Which biaxial strain in the (001) plane gives CdTe (zinc blende) a density of 5.764 g/cm³, within 0.006 g/cm³? We address this with PBEsol calculations in ABINIT 10.8.3. Calculations are available only at -1.5, -0.75, 0, +0.75 and +1.5 %.

At 0 %, the first calculation yields 5.819 g/cm³. The current result is too high. It is known that stretching a crystal usually lowers its density. This points to +0.75 %, which yields 5.789 g/cm³. Fitting a straight line to the last two points gives roughly +1.37 %. The nearest setting we can use is +1.5 %. It returns 5.766 g/cm³. With this result inside the tolerance, the search stops.